At which pressure does the density of MgZnO2 (P3m1) reach 4.41 g/cm³, within 0.02 g/cm³? This was determined by PET-OMat-S calculations in UPET 0.3.1. Calculations are available only at 0, 2.5, 5, 7.5 and 10 GPa.

The first run, at 7.5 GPa, gives 4.33 g/cm³.

So far the value is too low. It is known that pressure raises the density. The search therefore continues with 10 GPa, and the result is 4.40 g/cm³. The result is within the tolerance, so no further runs are needed. The search required two runs in total.